Which of 10 crystals of space group R3m that contain sulfur has a longitudinal speed of sound of 4.875 km/s, within 0.060 km/s? The longitudinal speed of sound is calculated one candidate at a time with PBEsol in Quantum ESPRESSO.

The candidates and their known mean atomic mass are listed here.

| candidate | mean atomic mass (u) |
|---|---|
| MgZnSeS | 50.18 |
| ZnAlSbS | 61.55 |
| InCdAsS | 83.55 |
| Zn2CdHgS4 | 71.50 |
| ZnAlPS | 38.85 |
| YInS2 | 66.96 |
| ZnAlAsS | 49.84 |
| BeCdSeS | 58.11 |
| ScInS2 | 55.97 |
| MgCdSeS | 61.94 |

Earlier results for crystals of space group R3m that contain sulfur show that those with a higher mean atomic mass mostly have a lower longitudinal speed of sound. This guides the choice.

We start with ZnAlAsS, which gives 5.572 km/s.

The value is above the target, so we pick a higher mean atomic mass. ZnAlSbS has 61.55 u and gives 4.732 km/s.

From a straight line through the last two points, the target lies near a mean atomic mass of 59.56 u. We take BeCdSeS, at 58.11 u, and get 4.685 km/s.

For BeCdSeS, the value moved the wrong way. The mean atomic mass is therefore not the only factor. The search goes on. To bring the value up, a crystal with a lower mean atomic mass is chosen. This is ScInS2 (55.97 u), which gives 4.630 km/s.

The result for ScInS2 moved away from the target, against the rule of thumb. The mean atomic mass is not all that counts. The search continues. To bring the value up, a crystal with a lower mean atomic mass is chosen. This is MgZnSeS (50.18 u), which gives 4.894 km/s.

This crystal is the one that was looked for.